### Search over biaxial strain in the (100) plane for a target mean nearest-neighbour distance of TaIn6Mo (P4/mmm)

It is to be determined at which biaxial strain in the (100) plane the mean nearest-neighbour distance of TaIn6Mo (P4/mmm) is 2.934 Å, with a tolerance of 0.001 Å. SevenNet-l3i5 calculations in SevenNet 0.13.0 are used for this. The choice of setting is confined to 0, +0.5, +1 and +1.5 %, as runs cannot be performed anywhere else.

A first run was made at 0 %, giving 2.939 Å. Since the first run, at an extreme setting, gave a value that was too high, the settings on one side only are left. The next run is made with +0.5 %, giving 2.935 Å. The value is accepted, since it falls within the tolerance of the target. The search ends after two runs.